Screening crystals of three elements by band gap

One at a time, 13 crystals of three elements are calculated with PBE+D3(BJ) in VASP 6.6.1 until one reaches a band gap of 2.59 eV, within 0.10 eV. Structures come from a prior relaxation with PBE.

Each candidate's mean atomic mass is known in advance and listed below.

| candidate | mean atomic mass (u) |
|---|---|
| AgSiF6 (P-1) | 31 |
| Cu2AgSb (P3m1) | 89 |
| Na5LiS6 (Amm2) | 26 |
| InAgAu3 (P3m1) | 163 |
| CdZnS2 (R3m) | 60 |
| InAu2Sb (P2_1/m) | 158 |
| MgZnO2 (R-3m) | 30 |
| AuBS2 (I-42d) | 68 |
| GaAlAs2 (P4/mmm) | 62 |
| Al3PN2 (Cmc2_1) | 23 |
| Cd4SeS3 (P3m1) | 78 |
| HgZnTe2 (P-4m2) | 130 |
| K5Sr2Sb3 (I4/mmm) | 74 |

Within crystals of three elements, earlier results indicate that the band gap is mostly smaller where the mean atomic mass is higher. This guides which candidate comes next.

Candidate one is CdZnS2, at 1.29 eV.

Since the result lies below the target, Na5LiS6 comes next, with a lower mean atomic mass of 26 u. Its value is 0.74 eV.

The value of Na5LiS6 went the wrong way, so the mean atomic mass does not settle the result on its own. The search continues. A lower mean atomic mass should raise the result, so Al3PN2 (23 u) follows and gives 2.55 eV.

This crystal is the one sought, and the search ends.